We want the pressure at which BaLiF3 (cubic perovskite) has a minimum direct gap of 6.661 eV. A deviation of up to 0.005 eV is acceptable. The calculations use PBEsol in CP2K. The calculations are limited to the settings 0, 2, 4, 6 and 8 GPa.

A first calculation at 0 GPa yields 6.567 eV.

A first result below the target at the outermost setting leaves only one direction open. The search therefore turns to 2 GPa and finds 6.598 eV.

The linear estimate is 6.1 GPa. Of the available settings, 6 GPa is nearest. It yields 6.646 eV.

From the last two points, a straight line predicts the target at roughly 7.2 GPa. We choose 8 GPa, which is closest. The result is 6.663 eV.

This lies within the tolerance, so we are done.